This search examines 14 crystals that contain nitrogen for a band gap of 4.25 eV, with a tolerance of 0.20 eV. Each candidate is calculated individually with B3LYP, using VASP. Structural relaxation was carried out beforehand with a different method, PBEsol. For all candidates, the mean atomic mass is available in advance, as shown below.

```
candidate   structure  mean atomic mass (u)
AlIn3N4          P3m1                 53.43
CuSeCN            R3m                 42.13
CuCNO             R3m                 26.39
Sc5In3N8         Cmm2                 42.58
MgZn3Si4N8         P1                 27.80
ScAlN2           P3m1                 24.99
Au4NF           P-43m                136.81
Sr3AlN3        P6_3/m                 47.41
Si3N4            P31c                 20.04
ScAlN2           R-3m                 24.99
AlGa2N3          P3m1                 34.74
GaAlN2             Cm                 31.18
Y2Sc5GaN8      P4/mmm                 36.52
InBN2           P-4m2                 38.41
```

Among crystals that contain nitrogen, a higher mean atomic mass has in earlier results mostly gone with a smaller band gap, and the selection is guided accordingly. CuSeCN is calculated first. Its band gap is 3.42 eV. Since the result is too low, the search moves to a lower mean atomic mass. The candidate MgZn3Si4N8, whose mean atomic mass is 27.80 u, gives 5.45 eV. A straight line through the last two results puts the target at a mean atomic mass of about 36.27 u. Of the remaining candidates, Y2Sc5GaN8 comes closest, at 36.52 u, and gives 1.62 eV. A linear estimate from the last two results places the target near a mean atomic mass of 30.53 u. The nearest remaining candidate is GaAlN2, with 31.18 u, which yields 4.77 eV. The value is above the target. A higher mean atomic mass is therefore sought, and AlGa2N3 (34.74 u) is calculated next, giving 4.11 eV. AlGa2N3 meets the target with 4.11 eV, after five runs.